### Finding the strain along [0001] under uniaxial stress that gives ZrHfNi2Sn2 (R3m) a desired transverse strain

At which strain along [0001] under uniaxial stress does the transverse strain of ZrHfNi2Sn2 (R3m) come to 0.6 %, within 0.1 %? We settle this by calculations with PET-MAD-S 1.6+D3(BJ) in UPET. Calculations are available only at the following settings: -2, -1, +1 and +2 %.

Starting at +2 %, the result is -0.5 %. With the result too low, we can rely on a simple physical fact: a crystal that is stretched in one direction usually shrinks across it. The setting that this suggests next is -1 %, and it gives 0.3 %. A linear estimate from the last two points puts the target near -2.1 %, so we run at -2 %, the closest setting, and obtain 0.6 %. This is within the tolerance, so the search ends here after three runs.